Among 13 crystals of space group I-4, we look for one with a maximum zone-centre phonon frequency without LO shift of 952.8 cm⁻¹, within 30.0 cm⁻¹. The maximum zone-centre phonon frequency without LO shift is calculated with PET-MAD-S 1.6 using UPET, for one candidate after another.

Each candidate's volume per atom has been calculated before, and the values are summarised below.

```
candidate	volume per atom (Å³)
AlGaAg2Te4	30.732
BeHgSn2As4	25.202
SiSnPb2As4	27.994
MgGePb2N4	15.272
K2HgSiSe4	30.097
NbZn2BAs4	20.704
LiZnPS4	21.417
Si5CN8	8.874
InPS4	25.183
La4ZnHgSe8	32.178
Si4PbC5	11.659
Hf5SiN8	12.802
HfGe5N8	11.923
```

Earlier results for crystals of space group I-4 show that those with a larger volume per atom mostly have a lower maximum zone-centre phonon frequency without LO shift, and this guides the choice of candidates.

1. For the first candidate, MgGePb2N4, the maximum zone-centre phonon frequency without LO shift is 691.8 cm⁻¹.
2. Below the target: a smaller volume per atom is needed, and Si5CN8, at 8.874 Å³, gives 1001.0 cm⁻¹.
3. A straight line through the last two results puts the target at a volume per atom of about 9.871 Å³. Of the remaining candidates, Si4PbC5 comes nearest, with 11.659 Å³, and gives 810.9 cm⁻¹.

After three runs, it is worth taking stock. The rule behind the search, together with the values computed so far, places the wanted volume per atom between 8.874 Å³ and 11.659 Å³. None of the candidates left to try has a value in that interval, so the search stops at this point. Of the crystals computed, Si5CN8 came closest, at 1001.0 cm⁻¹.